Selection by substitution energy within point defects in crystals that contain tin

The aim of this search is to find which of 9 point defects in crystals that contain tin has a substitution energy of −0.79 eV, within 0.08 eV. The substitution energy is calculated for one candidate at a time with SevenNet-l3i5 in SevenNet 0.13.0.

Earlier calculations provide the change in volume per atom for every candidate, as set out in the following table.

```
candidate   crystal structure                      defect  change in volume (%)
Si6Ge3Sn2C                 P1  As-doped, cell of 48 atoms                 0.006
CaSnO3       cubic perovskite   K-doped, cell of 40 atoms                 0.536
AuSn                NiAs type  Pt-doped, cell of 32 atoms                −0.884
Mn3SnC                  Pm-3m   N-doped, cell of 35 atoms                −0.411
SnGeSiC                  P3m1  Sb-doped, cell of 36 atoms                 0.370
LiMgPtSn                F-43m  Ti-doped, cell of 32 atoms                −0.477
Zr2Hf3Sn                 Pmm2  Sc-doped, cell of 24 atoms                −0.093
La5Sn3O                I4/mcm   F-doped, cell of 36 atoms                 0.066
CaLa2SnO6                 R-3  Sb-doped, cell of 40 atoms                −0.678
```

For point defects in crystals that contain tin, a larger change in volume per atom has mostly been accompanied by a higher substitution energy in earlier results. This relation is used to direct the search.

The search started from Sb-doped SnGeSiC, for which the calculated substitution energy is 0.51 eV. The result lies above the target. Accordingly, Sc-doped Zr2Hf3Sn was selected, whose change in volume per atom of −0.093 % is smaller. Its calculation yielded −0.02 eV. A linear estimate from the last two results suggests a change in volume per atom of roughly −0.766 %. The closest remaining candidate is Sb-doped CaLa2SnO6, with −0.678 %, whose calculation yielded 1.34 eV. Contrary to the guiding tendency, Sb-doped CaLa2SnO6 led away from the target, which suggests that factors other than change in volume per atom play a part. Further candidates are examined below. Since the value exceeds the target, the next candidate was chosen with a smaller change in volume per atom. This is Pt-doped AuSn, at −0.884 %, and the result was −0.80 eV. This crystal meets the requirement, and the search is accordingly closed.